So we have 11 films that contain germanium to pick from. Target band gap: 1.016 eV, tolerance 0.100 eV. Calculations are r2SCAN in the unnamed code, one crystal at a time.

We already know the mean nearest-neighbour distance of each candidate from earlier calculations. Here they are.

```
candidate	crystal structure	film	mean nearest-neighbour distance (Å)
CoGe(110)	C2/m	10.6 Å	2.332
LaGeSn(100)	I-4m2	6.5 Å	2.816
TiSiGe(110)	Fdd2	8.5 Å	2.537
Zr2Ge4SeO11(10-11)	–	12 Å, Se at the surface	1.898
GeSnSb2Te5(010)	Cm	6.2 Å	2.782
SrGeF6(001)	Fm-3m	12.6 Å	1.867
CoCuGe2(100)	Pmn2_1	7.0 Å	2.317
GeO2(100)	rutile	11.1 Å	1.850
ZrGeTe4(110)	Cmc2_1	7.7 Å	2.715
Cu2GeS3(100)	Imm2	3.7 Å	2.178
NiGe(100)	–	8 Å, Ge at the surface	2.345
```

Earlier results for films that contain germanium show a pattern. Those with a larger mean nearest-neighbour distance mostly have a smaller band gap. We use that to pick the next candidate.

1. Let's begin with GeO2(100). We get 2.904 eV.
2. Too high. So next we want a larger mean nearest-neighbour distance. That's Cu2GeS3(100), at 2.178 Å. It gives 1.057 eV.

That is close enough to 1.016 eV. We are done after two runs.